Among 10 crystals of three elements, one with a band gap of 8.96 eV, within 0.20 eV, was sought. Each candidate was calculated in turn with PBE0@PBE in GPAW 26.7.0. Relaxation of the structures had been done with PBE, ahead of the calculations listed here.

For all candidates the mean atomic mass was known in advance:

\begin{tabular}{lrr}
\hline
candidate & structure & mean atomic mass (u) \\
\hline
GaBiO4 & P3\_121 & 57 \\
TaNbS5 & Pmn2\_1 & 62 \\
ZrHfO4 & P2\_1 & 56 \\
CsReS4 & I4\_1/amd & 75 \\
AlGaO3 & R-3 & 29 \\
Zr3HfO8 & I-42m & 48 \\
LiLuO2 & R-3m & 53 \\
GaPO4 & P3\_121 & 27 \\
YGaO3 & R-3c & 41 \\
CaMg3F8 & Pm-3m & 22 \\
\hline
\end{tabular}

Among crystals of three elements, earlier results had shown that the band gap was mostly smaller where the mean atomic mass was higher. The candidates were picked with this in mind. First, YGaO3 was calculated: 6.02 eV. Too low, so the search moved to a lower mean atomic mass, choosing CaMg3F8 at 22 u. It gave 9.05 eV. This one fell within the tolerance and was taken as the result of the search for 8.96 eV.